Search over biaxial strain in the (0001) plane for the target density of LuBO3 (R-3c)

Objective: find the biaxial strain in the (0001) plane at which the density of LuBO3 (R-3c) reaches 6.808 g/cm³, within 0.010 g/cm³. Method: PBEsol calculations in VASP. Calculations can be carried out for -2, -1, 0, +1 and +2 % only, and at no other setting.

At 0 %, the first result is 6.908 g/cm³.

Status: too high. Because stretching a crystal usually lowers its density, the search moves to +1 %, which yields 6.860 g/cm³.

The last two runs, joined by a straight line, give an estimate of about +2.1 %. The next run is at +2 %, the nearest setting available, and gives 6.813 g/cm³.

This is within tolerance of the target, and the search ends.